Of 11 point defects in crystals that contain arsenic, the aim was to identify one with a defect formation energy of 2.2 eV, to within 0.1 eV. The defect formation energy was obtained with PBEsol in GPAW, candidate by candidate.

Values of the outward shift of the neighbours for all candidates came from earlier calculations and are shown below.

```
candidate   crystal structure                                                                  defect  mean outward shift of neighbours (Å)
Ca3Ag3AsP2              P-62m                                            Ca vacancy, cell of 26 atoms                                -0.042
AlGa7As8                   Pm                              As vacancy (site 5 of 6), cell of 31 atoms                                -0.228
ZrCuSiAs               P4/nmm                                            Si vacancy, cell of 31 atoms                                 0.014
Al2AsP                    R3m  As vacancy, +4.5% biaxial strain in the (0001) plane, cell of 27 atoms                                -0.161
Ga4SbAs3                P-43m                                     Ga-on-Sb antisite, cell of 32 atoms                                -0.134
Ga3AlAs4                 P3m1                              As vacancy (site 4 of 4), cell of 31 atoms                                -0.156
AlGaInAs3                Imm2                    As vacancy (next to 2 Al and 2 Ga), cell of 29 atoms                                -0.203
BeGeAsP                   R3m                                            Be vacancy, cell of 27 atoms                                -0.180
BAs                         –                                     As vacancy, sheet, cell of 31 atoms                                -0.343
Ga3In4As7                  C2                       In-on-Ga antisite (site 2 of 2), cell of 28 atoms                                 0.127
Ga2SbAs                 P-4m2   As vacancy, +2.4% biaxial strain in the (001) plane, cell of 31 atoms                                -0.379
```

For point defects in crystals that contain arsenic, a larger outward shift of the neighbours had mostly coincided with a lower defect formation energy in earlier results, so candidates were selected with this in mind.

Starting with the As vacancy in AlGaInAs3, the defect formation energy was found to be 3.6 eV. The value exceeded the target, and the Ca vacancy in Ca3Ag3AsP2, whose outward shift of the neighbours of -0.042 Å was larger, was calculated next. It gave 3.7 eV. For the Ca vacancy in Ca3Ag3AsP2 the result went the wrong way, which showed that the outward shift of the neighbours alone did not determine the outcome. The search was nevertheless continued. As the result lay above the target, the In-on-Ga antisite in Ga3In4As7 was taken next for its larger outward shift of the neighbours of 0.127 Å, and it gave 0.2 eV. The last two results, joined by a straight line, pointed to an outward shift of the neighbours of about 0.030 Å. The nearest remaining candidate, the Si vacancy in ZrCuSiAs with 0.014 Å, gave 2.1 eV. With this result the crystal being looked for had been found, after four runs.